### Matching a set elastic constant C33: survey of crystals of four elements

We require a crystal, from 14 crystals of four elements, whose elastic constant C33 is 58 GPa (tolerance 10 GPa). Each candidate is calculated in turn with UPET 0.3.1 at the PET-OMAD-S level.

Previous calculations provide the mean nearest-neighbour distance for each candidate, as follows.

| candidate | structure | mean nearest-neighbour distance (Å) |
|---|---|---|
| Cd3Si3B2C2 | P-6m2 | 2.1280 |
| MgZn4GaOs2 | R-3m | 2.6160 |
| Ca4Li2PbBi | R-3m | 3.2604 |
| BaMg2AsP | P4mm | 2.6755 |
| AlGa2InAs4 | I-42m | 2.4774 |
| Mg3Zn4HgS8 | R3m | 2.3555 |
| AlB2SbP2 | P3m1 | 2.1103 |
| AlGaPN | P-6m2 | 2.2281 |
| ZrNb2Mo3N6 | P3m1 | 2.1840 |
| AlGaIn2As4 | P-42m | 2.5135 |
| HfTi3CN3 | R3m | 2.1390 |
| HfZnCu2S4 | I-4 | 2.2991 |
| LuYGaN3 | P3m1 | 2.2752 |
| Ga3InSb3N | R3m | 2.2917 |

Among crystals of four elements, a larger mean nearest-neighbour distance has generally gone with a lower elastic constant C33 in earlier results, and the search is steered accordingly. We began with HfTi3CN3, which gives 436 GPa. Being too high, this points towards a larger mean nearest-neighbour distance. The candidate BaMg2AsP, with a mean nearest-neighbour distance of 2.6755 Å, gives 54 GPa. That matches the target of 58 GPa, so this is the crystal being looked for.